Which share of Sr replaced by Ba puts the lattice parameter a of Sr3CdSiGe4 (Cm) at 13.00 Å, allowing 0.02 Å either way? Runs with PET-MAD-S 1.6 in UPET provide the answer. Runs were possible at a fixed set of values, namely 0, 33.3, 66.7 and 100 %.

We start at 0 %. The result is 12.51 Å. The first run sat at one end of the range of settings, and its result came out too low. That leaves settings on one side only. The next run, at 33.3 %, gives 12.77 Å. Following a straight line through the last two points leads to about 63 %. The nearest setting on offer is 66.7 %, and it yields 12.81 Å. The last step went the right way, but not far enough. The next run goes further, to 100 %, and gives 12.99 Å. It lies within the tolerance of the target. No further run is needed.